Determination of the pressure at which NiPd4Pt3Si8 (Pm) attains a target volume per atom

The aim is to find the pressure at which the volume per atom of NiPd4Pt3Si8 (Pm) equals 14.173 Å³ to within 0.040 Å³. Calculations were performed with LDA in VASP 6.6.1. The computed settings are restricted to 0, 3, 6, 9 and 12 GPa.

The first run, at 9 GPa, gives 13.583 Å³. It is known that pressure lowers the volume per atom. As the value so far is too low, the next run used 3 GPa and yielded 13.958 Å³. From a straight line through the previous two runs, the target is expected at about -0.4 GPa. The next run was therefore made at 0 GPa and gives 14.173 Å³. The deviation from the target of 14.173 Å³ is within the tolerance, and the search ends after three runs.